**The density of states near the Fermi level of films that contain thorium: a screening**

Among 9 films that contain thorium, we look for one that reaches a density of states near the Fermi level of 0.399 states/eV per atom, within 0.030 states/eV per atom, calculating each candidate with PBEsol in the unnamed plane-wave code.

Earlier calculations give the mean nearest-neighbour distance of each candidate, as the following table lists.

```
candidate        crystal structure                     film  mean nearest-neighbour distance (Å)
ThWB4(010)                    Cmmm                    9.6 Å                               2.0294
ThCd2(11-20)                     –   8 Å, Th at the surface                               3.0524
Th3B2C3(110)                  P2/m                    5.2 Å                               1.9703
ThRh2(10-10)              P6_3/mmc                    4.0 Å                               2.6035
ThSb(001)                rock salt                   15.7 Å                               3.0982
Th8Y2Al5(101)                    –   11 Å, Y at the surface                               3.0159
ThPb(11-20)                   R-3m                    8.7 Å                               3.3142
ThB12(001)                   Fm-3m                    7.6 Å                               1.7613
Th2AlCu3(10-11)                  –  10 Å, Al at the surface                               2.6420
```

To choose among the candidates, the search uses what earlier results show for films that contain thorium, namely that a larger mean nearest-neighbour distance mostly comes with a higher density of states near the Fermi level.

For ThCd2(11-20), the first candidate, the calculated density of states near the Fermi level is 1.095 states/eV per atom.

Too high, so we pick a crystal with a smaller mean nearest-neighbour distance, namely ThB12(001) at 1.7613 Å. It yields 0.399 states/eV per atom.

This crystal is therefore the one the search looks for.